## A search over crystals of three elements for a chosen value of volume per atom

To find a volume per atom of 11.4 Å³, within 0.3 Å³, among 10 crystals of three elements, we calculate the volume per atom of single candidates in turn, with CHGNet 0.3.0 in the chgnet package. For every candidate the mean atomic mass is known beforehand, and we list it below.

| candidate | mean atomic mass (u) |
|---|---|
| ScNiSb (half-Heusler) | 75.1 |
| AlFe2B2 (Cmmm) | 32.1 |
| Ga3NO3 (R-3m) | 38.7 |
| Cd2As2O7 (C2/m) | 44.2 |
| LaTaO4 (P-4m2) | 64.0 |
| In6MoO12 (R-3) | 51.4 |
| HfMoO5 (Pm) | 50.6 |
| Sc2Si2O7 (C2/m) | 23.5 |
| BaTiO3 (Pm) | 46.6 |
| TaVO5 (Cmmm) | 44.6 |

For crystals of three elements, earlier results suggest that mean atomic mass and volume per atom mostly rise together. A candidate with a higher mean atomic mass is therefore likely to have a larger volume per atom, and we choose accordingly. Starting with AlFe2B2, we obtain 9.1 Å³. The result is below the target. We therefore try Cd2As2O7, with a higher mean atomic mass of 44.2 u, and obtain 14.5 Å³. A linear estimate from the last two results points to a mean atomic mass of about 37.3 u. Of those left, Ga3NO3 is nearest at 38.7 u. It gives 10.6 Å³. With three runs completed, the search has found nothing, and it is worth seeing why it stops. The rule guiding the search, applied to the results so far, calls for a mean atomic mass between 38.7 u and 44.2 u when aiming at 11.4 Å³. No untried candidate falls between those values. The closest we came was 10.6 Å³, for Ga3NO3.